## Search over biaxial strain in the (0001) plane for a chosen mean nearest-neighbour distance of YbC6 (P6_3/mmc)

Using r2SCAN in the unnamed plane-wave code, I searched for the biaxial strain in the (0001) plane at which YbC6 (P6_3/mmc) has a mean nearest-neighbour distance of 1.6121 Å, to within 0.0010 Å. The available runs cover -2.25, -1.5, -0.75 and 0 % and nothing in between.

The first run, at -1.5 %, gives 1.5954 Å. At this point the value was too low, and it is known that stretching a crystal usually moves its atoms apart. Following that, I tried -0.75 %, which gave 1.6033 Å. From a straight line through the last two runs I expect the target near +0.09 %, so I go to 0 %, the closest available. The result is 1.6118 Å. This lies close enough to the target of 1.6121 Å, and I stopped after three runs.